## Finding the thickness of a film with (110) faces at which ScAl2InN4 (Imma) reaches a wanted minimum direct gap

At which thickness of a film with (110) faces does the minimum direct gap of ScAl2InN4 (Imma) reach 1.28 eV, within 0.01 eV? We answer this with PBEsol calculations in Quantum ESPRESSO 7.5. Runs can be performed at 4.3, 6.5, 8.7 and 10.8 Å, but not at any intermediate setting.

We start at 4.3 Å, which gives 1.26 eV. Starting from an extreme setting, the first result came out too low. This leaves the settings on one side only, and the next run, with 8.7 Å, yields 1.45 eV.

With the target between the values at 4.3 Å and 8.7 Å, we run at 6.5 Å and get 1.28 eV. This meets the target: at 6.5 Å, the result is 1.28 eV, after three runs.

All the runs described above appear in the following table, in the order in which they were made.

```
thickness (Å)  minimum direct gap (eV)
4.3                               1.26
8.7                               1.45
6.5                               1.28
```